Tuning the minimum direct gap of RbCl (rock salt) by pressure

Using GPAW 26.7.0 with HSE06@PBE, the search determines the pressure at which the minimum direct gap of RbCl (rock salt) equals 6.51 eV, within a tolerance of 0.02 eV. Structural relaxation was carried out earlier with PBEsol, and the relaxed structures served as input for these calculations. The available settings are 0, 0.5, 1 and 2 GPa, and runs at any other setting are not possible.

The search begins at 2 GPa, where the calculation gives 6.66 eV. With the starting setting at the edge of what is available and its result above the target, the search can only proceed in one direction. It moves to 0.5 GPa, where the calculation returns 6.43 eV. From the last two points, a linear estimate places the target at roughly 1.02 GPa. The run at 1 GPa, the closest setting on offer, returns 6.52 eV. With this, the target of 6.51 eV is met within the tolerance, and no further runs are needed.